**Candidate search by elastic constant C33 across crystals that contain zinc**

Target: an elastic constant C33 of 188 GPa, within 6 GPa, among 11 crystals that contain zinc. Each candidate is calculated in turn with MACE-MPA-0 in MACE 0.3.16. The table below lists the formation energy of each candidate, taken from earlier calculations.

<table>
<tr><th>candidate</th><th>structure</th><th>formation energy (eV/atom)</th></tr>
<tr><td>Ca2ZnO3</td><td>P-3m1</td><td>-2.510</td></tr>
<tr><td>Zr6ZnSb2</td><td>P-62m</td><td>-0.514</td></tr>
<tr><td>Zn4AlInO7</td><td>P6_3/mmc</td><td>-1.900</td></tr>
<tr><td>MgZn4CdO6</td><td>P3m1</td><td>-1.679</td></tr>
<tr><td>ZnCuSi2O6</td><td>R3</td><td>-2.047</td></tr>
<tr><td>ScZn2PN4</td><td>I-4</td><td>-0.743</td></tr>
<tr><td>ZnO</td><td>wurtzite</td><td>-1.572</td></tr>
<tr><td>ScZn5</td><td>P6/mmm</td><td>-0.211</td></tr>
<tr><td>ZnCuTeS</td><td>R3m</td><td>-0.380</td></tr>
<tr><td>Zn6Te5Se</td><td>P31m</td><td>-0.528</td></tr>
<tr><td>Zn5CuO6</td><td>P31m</td><td>-1.375</td></tr>
</table>

Among crystals that contain zinc, a higher formation energy has mostly gone with a lower elastic constant C33 in earlier results, and the search uses this as a guide. The first candidate is ZnO, and its elastic constant C33 comes out as 202 GPa. Next, Zn5CuO6, picked for its higher formation energy of -1.375 eV/atom because the last value was too high. It returns 185 GPa. This is the crystal the search was looking for, so it ends here.